We are looking for a crystal with a density of 6.9 g/cm³, within 0.3 g/cm³, among 10 crystals of space group Pm. The density of each candidate is calculated with r2SCAN in VASP 6.6.1, one by one. What we already know is the mean atomic mass of each crystal:

```
candidate      mean atomic mass (u)
Si7SnC8                        25.7
HfSi2GeO8                      36.3
YIn3O6                         52.9
Mo2SiGe3                       73.0
NiPd3Pt2Si2Ge                  99.7
Pt8Si5Ge3                     119.9
Ta3VO10                        53.8
Mg3ZnSeS3                      39.2
Si4GeC3                        27.6
V2NiPt5Si8                     85.0
```

Past results for crystals of space group Pm point the way, since a higher mean atomic mass in these crystals has mostly come with a higher density.

Our first calculation, for Si4GeC3, gives 3.7 g/cm³.

The result is below the target, so we turn to a crystal with a higher mean atomic mass, namely Ta3VO10 (53.8 u), which gives 6.7 g/cm³.

That settles it: this crystal is the one we were after.